### Finding the pressure that gives InCuO2 (P6_3/mmc) the wanted minimum direct gap

I want to find the pressure at which InCuO2 (P6_3/mmc) has a minimum direct gap of 2.721 eV, to within 0.010 eV. The runs use HSE06 in VASP. Structural relaxation was done beforehand with PBEsol. Runs are possible only at the following settings: 0, 2, 4 and 8 GPa.

I start at 8 GPa, which gives 2.896 eV. The starting point was the extreme setting, and the value it produced was too high. Because no setting lies further out, the remaining candidates are all on one side. Running 4 GPa gives 2.783 eV.

Linearly, the last two runs point to about 1.8 GPa. The run at 2 GPa, as close as the settings allow, gives 2.720 eV. This meets the target of 2.721 eV within the tolerance, which ends the search.